The pressure at which CaGa2 (P6_3/mmc) reaches the target density

The aim is to find the pressure at which CaGa2 (P6_3/mmc) has a density of 4.790 g/cm³, to within 0.009 g/cm³. Each run uses PET-MAD-S 1.6 in UPET. Runs can be performed at 0, 0.5, 1 and 2 GPa and at no other settings.

A first calculation at 0 GPa yields 4.687 g/cm³. So far the result is too low. It is known that pressure raises the density. The search therefore moves to 0.5 GPa, which gives 4.737 g/cm³. A linear estimate from the last two results puts the target near 1.03 GPa. The closest setting available, 1 GPa, gives 4.784 g/cm³. With the target at 4.790 g/cm³, the result falls within the tolerance. The search therefore stops.